The aim is to locate the biaxial strain in the (001) plane for which the maximum zone-centre phonon frequency without LO shift of VAl3 (I4/mmm) comes to 345.6 cm⁻¹ within 3.0 cm⁻¹, using PBEsol in VASP 6.6.1. Keep in mind that the available settings are limited to 0, +1.2, +2.4 and +3.6 %.

The search begins at 0 %, which gives 391.9 cm⁻¹. The first run used the setting at the very end of the range, and its result was too high, so the search continued with the settings on the only side left, beginning with +1.2 %. It gave 373.2 cm⁻¹. Continuing in the same direction to +2.4 %, since the previous step did not go far enough, gives 355.2 cm⁻¹. Drawing a straight line through the two most recent points puts the target near +3.0 %, so the next run is at +3.6 %, the closest setting available, and it yields 337.8 cm⁻¹. Since +2.4 % and +3.6 % are neighbours and their results fall on either side of 345.6 cm⁻¹, there is no setting left between them to try. Neither is within the tolerance, so the best we can report is +3.6 % with 337.8 cm⁻¹, along with a linear estimate of about +3.1 % for where the target would be reached.

Putting the runs together in the order they were made gives the following table.

\begin{tabular}{lr}
\hline
strain (\%) & max. phonon at Γ, no LO shift (cm⁻¹) \\
\hline
0 & 391.9 \\
1.2 & 373.2 \\
2.4 & 355.2 \\
3.6 & 337.8 \\
\hline
\end{tabular}